Calculations with HSE06 in the unnamed plane-wave code are used to find which of 12 crystals of three elements has a density of 4.15 g/cm³. Candidates are taken one by one, and a deviation of up to 0.40 g/cm³ is accepted. The mean atomic mass of every candidate is known beforehand:

```
candidate             mean atomic mass (u)
Cd4SeS3 (Pmm2)                          78
In7Au4Pd (P-43m)                       142
TiZnO3 (R3c)                            32
MgTiO3 (R-3)                            24
MgZrO3 (Imma)                           33
LiNbO3 (R3c)                            30
TaW2N3 (R32)                            98
TaVSi (P4/nmm)                          87
Ta3WSi2 (Fmm2)                         130
W2Si3Ge (Amm2)                          87
CaMg3Se4 (Cm)                           54
Zn2HgS3 (I2_12_12_1)                    71
```

For crystals of three elements, earlier results show that the density is mostly higher where the mean atomic mass is higher. This helps in choosing which candidate to try.

For a start, TiZnO3 is taken. Its density is 5.23 g/cm³. That is too high, so the next candidate has a lower mean atomic mass: MgTiO3, with 24 u. It gives 3.92 g/cm³. This crystal meets the target, which ends the search after two runs.